Which of these 12 crystals that contain phosphorus has a band gap of 2.49 eV, to within 0.05 eV? We find out by calculating candidates one after another with PBE0 in VASP 6.6.1. The crystal structures had been relaxed beforehand with PBE.

Here is the known mean atomic mass for every candidate.

| candidate | structure | mean atomic mass (u) |
|---|---|---|
| TaNbP2 | C2 | 83.95 |
| GaInP2 | Cm | 61.62 |
| In4AsP3 | P-43m | 78.39 |
| Al6SbAsP4 | Cm | 40.21 |
| B2PN | P-4m2 | 16.65 |
| Zn2P2O7 | C2/m | 27.70 |
| Ga2AsP | P-4m2 | 61.34 |
| Ba3ZnP2S | P4/mmm | 81.63 |
| Li6BiP | P-6m2 | 35.20 |
| BaPbPI | Pmm2 | 125.60 |
| BP | wurtzite | 20.89 |
| Al6Sb2As3P | Cm | 55.10 |

For crystals that contain phosphorus, earlier results point to a trend: as the mean atomic mass goes up, the band gap mostly goes down. So a higher mean atomic mass suggests a smaller band gap, and we pick accordingly.

The first candidate is BaPbPI, and its band gap comes out at 1.26 eV. Too low. Next is TaNbP2, whose mean atomic mass is lower at 83.95 u, and it gives 0.00 eV. TaNbP2 moved us further from the target, contrary to the rule of thumb. So mean atomic mass alone does not decide it, and we continue. We fell short, so the next pick has a lower mean atomic mass. That is Li6BiP, with 35.20 u, giving 1.32 eV. The result is below target, so a lower mean atomic mass is called for. BP has 20.89 u and comes out at 2.46 eV. This crystal fits the requirement, which wraps up the search after four runs.